Using VASP with PBEsol, the search determines the biaxial strain in the (10-10) plane at which the maximum zone-centre phonon frequency without LO shift of AlN (wurtzite) equals 755 cm⁻¹, within a tolerance of 2 cm⁻¹. The available settings are -3.6, -2.4, -1.2 and 0 %, and runs at any other setting are not possible.

A first calculation at 0 % yields 715 cm⁻¹. With the starting setting at the edge of what is available and its result below the target, the search can only proceed in one direction. It moves to -2.4 %, where the calculation returns 743 cm⁻¹. Following a straight line through the previous two runs, the target should lie near -3.4 %. The nearest setting that can be used is -3.6 %, and it yields 755 cm⁻¹. With this, the target of 755 cm⁻¹ is met within the tolerance, and no further runs are needed.